This memo describes a search for the strain along [111] under uniaxial stress at which AgTe3 (Im-3m) has a uniaxial stress of 0.3 GPa, with a tolerance of 0.1 GPa. The calculations use PBE in ABINIT. Calculations are available only at the following settings: -1.5, -0.75, +0.75 and +1.5 %.

The starting point is +1.5 %. The result there is 0.6 GPa.

At this stage the result is too high. It is known that more stretching needs more tensile stress. The search therefore moves to -0.75 %, where the value is -0.3 GPa.

Drawing a straight line through the two most recent results gives an estimate of about +0.75 %. At +0.75 %, the nearest setting available, the value is 0.3 GPa.

This is within the tolerance of the target, and the search ends.